For SiC (Pnnm), we look for the pressure at which the density equals 3.31 g/cm³ within a tolerance of 0.01 g/cm³. The answer is found by running PET-OMAD-S calculations in UPET at several settings. Runs can be carried out at 0, 4, 8, 12 and 16 GPa and at no other settings.

A first calculation at 12 GPa returns 3.26 g/cm³.

The value so far was too low, and since pressure raises the density, the search moved to 16 GPa, which gave 3.31 g/cm³. That result lies close enough to the target of 3.31 g/cm³, and no further runs were needed.